### Which of the crystals of space group P3m1 that contain nitrogen reaches the wanted minimum direct gap

The aim is to find, among 14 crystals of space group P3m1 that contain nitrogen, a crystal whose minimum direct gap is 2.507 eV to within 0.100 eV. The minimum direct gap was computed with LDA in ABINIT, one candidate at a time. The geometries entering these calculations come from a prior relaxation with PBEsol. The mean atomic mass of every candidate is known in advance and is listed below.

| candidate | mean atomic mass (u) |
|---|---|
| Al7InN8 | 26.0 |
| ScAl2InN4 | 33.7 |
| AlB5N6 | 13.8 |
| ScAl4BN6 | 20.6 |
| YAl2InN4 | 39.2 |
| Al2GaInN4 | 36.8 |
| ScB2N3 | 18.1 |
| Al7GaN8 | 23.2 |
| Y2GaN3 | 48.3 |
| Al4GaBN6 | 22.7 |
| YAl4BN6 | 24.3 |
| ScAl7N8 | 21.6 |
| Al2GaN3 | 27.6 |
| InAlN2 | 42.5 |

Among crystals of space group P3m1 that contain nitrogen, a higher mean atomic mass mostly goes with a smaller minimum direct gap, according to earlier results. This guides which candidate to try next.

A first calculation for AlB5N6 gives 4.496 eV.

Too high a value calls for a higher mean atomic mass. The next candidate is ScAl2InN4, at 33.7 u, and it gives 1.620 eV.

The linear estimate based on the last two results is a mean atomic mass of about 27.6 u. We therefore calculated Al2GaN3, whose mean atomic mass of 27.6 u is the closest among those left, and obtained 3.061 eV.

After three runs, the search was stopped without a match. Read together with the selection rule, the computed values point to a mean atomic mass between 27.6 u and 33.7 u, but none of the remaining candidates lies in that range. Of all results, that of Al2GaN3 came closest, at 3.061 eV.